Which of 11 films with (11-20) faces has an ionisation energy of 5.18 eV, within 0.08 eV? To find out, we calculate the ionisation energy with LDA in GPAW for one candidate after another.

For each candidate, the band gap from earlier calculations is as follows.

| candidate | crystal structure | film | band gap (eV) |
|---|---|---|---|
| BeSnAs2(11-20) | R3m | 7.9 Å | 0.3 |
| Zn2SeS(11-20) | P3m1 | 3.8 Å | 2.8 |
| AlInO3(11-20) | R3c | 7.7 Å | 1.8 |
| GaInSb2(11-20) | P3m1 | 4.4 Å | 1.2 |
| Cd2TeSe(11-20) | P3m1 | 6.6 Å | 1.7 |
| NaYF4(11-20) | R-3m | 3.8 Å | 6.5 |
| AlInAsP(11-20) | R3m | 4.0 Å | 1.8 |
| Ge2SnTe2Se(11-20) | P3m1 | 6.2 Å | 0.3 |
| GaInBiAs(11-20) | P3m1 | 4.3 Å | 1.3 |
| TlBiTeSe(11-20) | R3m | 8.7 Å | 0.7 |
| BaCuP(11-20) | P6_3/mmc | 8.2 Å | 0.3 |

The choice is guided by what earlier results show for films with (11-20) faces: where the band gap is larger, the ionisation energy is mostly higher as well.

The first candidate is Ge2SnTe2Se(11-20), whose ionisation energy comes out at 4.78 eV.

Too low. Moving to a larger band gap, the search takes TlBiTeSe(11-20), at 0.7 eV, which returns 4.78 eV.

The value lies below the target. The next candidate, GaInSb2(11-20), has a larger band gap of 1.2 eV and yields 5.25 eV.

This crystal meets the target of 5.18 eV, and the search stops after three runs.